Using SevenNet-0 in SevenNet, we went through 10 crystals of space group Cm one candidate at a time, looking for one with a minimum optical phonon frequency of 57.6 cm⁻¹, within 2.0 cm⁻¹.

We start from the volume per atom values of the candidates, which earlier calculations have already provided.

```
candidate,volume per atom (Å³)
Si5Ge3Sn2,23.9
AlGa5As6,23.7
CaMg2CdSe4,29.8
Al3In3Sb4As2,30.6
CuAgSi4Sb6,28.0
Ge3SnPb3C,28.9
ZrTa5Si3C3,14.4
Al5Cu4Ag,14.8
Y2SiGeO7,14.0
NiCu2Ag,13.1
```

We are guided by earlier results for crystals of space group Cm, in which a larger volume per atom mostly came with a lower minimum optical phonon frequency. First in line is Y2SiGeO7. Its minimum optical phonon frequency is 92.4 cm⁻¹. The value lies above the target, so we move to AlGa5As6, whose larger volume per atom of 23.7 Å³ should help. It gives 58.3 cm⁻¹. The result falls within the tolerance, so this is the crystal the search was after.